The question is at which biaxial strain in the (0001) plane the minimum direct gap of GaAl3N4 (P3m1) reaches 4.43 eV, within 0.01 eV. We answer it with mBJ calculations in VASP. One thing to keep in mind: the structures were relaxed beforehand with a different method, PBEsol. We can only run the calculation at a fixed set of settings, namely -1.5, 0, +1.5 and +3 %.

At 0 %, the first calculation comes out at 4.39 eV.

We're below the target, and from one run we can't see which way to go. The next run, at +3 %, gives 4.13 eV.

That step went the wrong way, so we go to the other side, to -1.5 %. It gives 4.42 eV.

That is within the tolerance, so the search ends here, after three runs.